Looking for the biaxial strain in the (001) plane that gives WMo3C4 (Pmm2) the wanted density

This search looks for the biaxial strain in the (001) plane that brings the density of WMo3C4 (Pmm2) to 10.10 g/cm³ (tolerance 0.02 g/cm³). Calculations use PBE in VASP. The available settings are limited to 0, +0.8, +1.6 and +2.4 %, and the answer must be sought among these.

We started at +2.4 % and got 9.98 g/cm³. +0.8 % is the next setting to try, since the current value is too low and stretching a crystal usually lowers its density. It comes out at 10.21 g/cm³.

Drawing a straight line through the last two points puts the target near +1.57 %. So next is +1.6 %: 10.09 g/cm³. That meets the target: +1.6 % gives 10.09 g/cm³, after three runs.